The aim was to identify the pressure at which MnFeNi3Pd3 (Pmmm) has a volume per atom of 12.442 Å³, within 0.010 Å³. To this end, PBEsol calculations were carried out with the unnamed plane-wave code. The search is limited to the values 0, 1.5, 3 and 4.5 GPa, at which calculations can be performed.

The search was started at 0 GPa, where 12.533 Å³ was found. The value obtained so far was too high. Since pressure lowers the volume per atom, the search moved to 1.5 GPa, which gave 12.440 Å³. With this value, the target is reproduced within the tolerance, and the search was terminated.